**ZnCdTe2 (P-4m2): setting the density by changing the biaxial strain in the (110) plane**

At which biaxial strain in the (110) plane does the density of ZnCdTe2 (P-4m2) reach 5.654 g/cm³, within 0.010 g/cm³? Calculations with PBE+D3(BJ) in VASP answer this. Only the values -2.4, -1.2, 0, +1.2 and +2.4 % can be sampled in the calculations.

The starting point is +1.2 %. It gives 5.693 g/cm³.

The value is too high at this point. We moved to +2.4 %, since stretching a crystal usually lowers its density. The new value is 5.654 g/cm³.

This result lies close enough to the target of 5.654 g/cm³. The search stops after two runs.